To find the biaxial strain in the (100) plane that gives YTaO4 (P2/c) a density of 7.94 g/cm³ (within 0.03 g/cm³), I ran VASP with PBEsol at several settings. Keep in mind that the settings are limited to -3, -1.5, 0, +1.5 and +3 %.

I began with a run at 0 %. It came out at 7.63 g/cm³. We are too low at this point. It is known that stretching a crystal usually lowers its density. That points to -1.5 %, which gives 7.79 g/cm³. Drawing a straight line through the last two points gives about -2.9 %. The closest I could run was -3 %, which gave 7.95 g/cm³. This lies within the tolerance of the target. The search took three runs.